Finding the thickness of a film with (0001) faces that gives TaSi2 (P6_222) a target density of states near the Fermi level

The task is to find the thickness of a film with (0001) faces that gives TaSi2 (P6_222) a density of states near the Fermi level of 0.678 states/eV per atom, to within 0.007 states/eV per atom. The runs use r2SCAN+SOC in the unnamed plane-wave code. Before these calculations, the crystal structures had been relaxed with PBE. Calculations are available only at the following settings: 6.6, 8.8, 11 and 13.2 Å.

At 6.6 Å, the result is 0.787 states/eV per atom.

Starting at an extreme setting gave a value above the target. The remaining candidates therefore all lie on one side, and 8.8 Å is tried next. The result is 0.683 states/eV per atom.

This lies within the tolerance of the target, so the search ends after two runs.